## Target work function: candidates from films that contain oxygen

This search goes through 11 films that contain oxygen one at a time, calculating the work function with r2SCAN in the unnamed plane-wave code, until one reaches 3.346 eV within 0.100 eV. For each candidate, the mean nearest-neighbour distance from previous calculations is listed below.

```
candidate          crystal structure                     film  mean nearest-neighbour distance (Å)
Ba2YCu3O6(101)                P4/mmm                   11.1 Å                               2.0170
NiAsO4(100)                   I4_1md                    9.3 Å                               1.8051
Ti3Ir3Se2O10(100)                  –  10 Å, Se at the surface                               2.0030
CaRu2O6(11-20)                 P-31m                    7.8 Å                               1.9022
Ba6Ca4Pd5O15(100)                  –  10 Å, Ca at the surface                               2.1885
HfO2(110)                   P4_2/mnm                    3.5 Å                               2.0429
Ti3S2O(10-10)                      –    8 Å, O at the surface                               2.2914
WO2(100)                      rutile                   12.5 Å                               1.9284
LiTiO2(11-20)                   R-3m                    8.6 Å                               1.9523
Ti6NO(10-11)                   P-31c                    8.0 Å                               2.0399
ZrHf3O8(100)                    Cmmm                    3.4 Å                               2.0427
```

For films that contain oxygen, earlier data show a smaller work function mostly accompanying a larger mean nearest-neighbour distance. That trend informs which candidate comes next.

We begin with ZrHf3O8(100). Its work function is calculated as 5.902 eV. Above target, hence a candidate with a larger mean nearest-neighbour distance: Ti3S2O(10-10), with 2.2914 Å, giving 2.483 eV. A straight line through the last two results puts the target at a mean nearest-neighbour distance of about 2.2286 Å. Of those left, Ba6Ca4Pd5O15(100) (2.1885 Å) is nearest, and it gives 3.371 eV. That matches the target of 3.346 eV. Search closed after three runs.